Finding the thickness of a film with (001) faces that gives Cd2P3I (C2/c) the wanted surface energy

At which thickness of a film with (001) faces does the surface energy of Cd2P3I (C2/c) come to 0.751 J/m², within 0.007 J/m²? Calculations with r2SCAN in VASP 6.6.1 answer this. Runs can only be set up at the following settings: 3.7, 7.4, 11.1 and 14.7 Å.

Starting at 3.7 Å, the result is 0.418 J/m².

Since the starting setting was an extreme one and its result came out too low, the search can only move in one direction. Trying 11.1 Å gives 0.750 J/m².

With this, the result is within the tolerance and we stop after two runs.